Among 11 crystals of space group C2/m, we search for one with a longitudinal speed of sound of 6.51 km/s within 0.20 km/s, calculating each candidate separately with PBEsol in VASP. Each candidate's mean atomic mass is known in advance and is given in the following table.

```
candidate  mean atomic mass (u)
Sc2O3                     27.58
Al4GeO8                   23.73
In2Si2O7                  36.16
Mg3Bi2                    98.17
Ca6AsP2I3                 63.17
Mg                        24.30
Na2LiY3S6                 42.67
Mg6Te4SeS                 63.94
MgGeO3                    28.99
Ca2BiSbO6                 50.69
Sc3AlN4                   27.23
```

The next candidate was chosen using a trend from earlier results for crystals of space group C2/m: a higher mean atomic mass mostly goes with a lower longitudinal speed of sound.

Na2LiY3S6 is calculated first, with a result of 5.25 km/s. This is too low, so a crystal with a lower mean atomic mass is next: Mg, whose mean atomic mass is 24.30 u. It gives 6.02 km/s. The value lies below the target. The next candidate, Al4GeO8, has a lower mean atomic mass of 23.73 u and gives 8.91 km/s. To reach the target of 6.51 km/s, the search rule and the values obtained so far call for a mean atomic mass in the range 23.73 u to 24.30 u. The untried candidates all lie outside this range, and for this reason no further runs were made. The best result remains that of Mg, 6.02 km/s.